Target: a shear modulus of 32.6 GPa ± 2.0 GPa, sought among 12 crystals of space group Cm that contain phosphorus. Each candidate is a separate PET-MAD-S 1.6 calculation in UPET. Earlier calculations give the following values of formation energy for the candidates:

| candidate | formation energy (eV/atom) |
|---|---|
| Ag2SbPS6 | -0.172 |
| In5As2P3 | -0.374 |
| Al4Sb2AsP | -0.423 |
| AlGa5SbP5 | -0.463 |
| GaIn4Sb3P2 | -0.244 |
| Al3Ga3P2N4 | -0.791 |
| Ga2In4As3P3 | -0.386 |
| AlGa3Bi3P | -0.080 |
| Al4In2Sb4AsP | -0.274 |
| Al5SbAs3P | -0.541 |
| GaBP2 | -0.357 |
| In8SbAs6P | -0.348 |

Earlier results for crystals of space group Cm that contain phosphorus show that those with a higher formation energy mostly have a lower shear modulus, and this guided the choice of candidates.

AlGa3Bi3P is calculated first and gives 27.8 GPa.

Too low. Moving to a lower formation energy, the search takes Ag2SbPS6, at -0.172 eV/atom, which returns 7.8 GPa.

The rule of thumb fails for Ag2SbPS6: its result is further from the target than before. Formation energy therefore cannot be the only factor, and the search continues. To bring the value up, a candidate with a lower formation energy is needed. In5As2P3, whose formation energy is -0.374 eV/atom, gives 27.5 GPa.

Draw a straight line through the last two results. It reaches the target near a formation energy of -0.426 eV/atom. The closest remaining candidate is Al4Sb2AsP (-0.423 eV/atom), and it gives 34.9 GPa.

Taking the last two results as points on a straight line places the target at a formation energy near -0.408 eV/atom. With -0.386 eV/atom, Ga2In4As3P3 is the nearest remaining candidate. It gives 33.3 GPa.

This crystal is therefore the one sought, and the search ends here.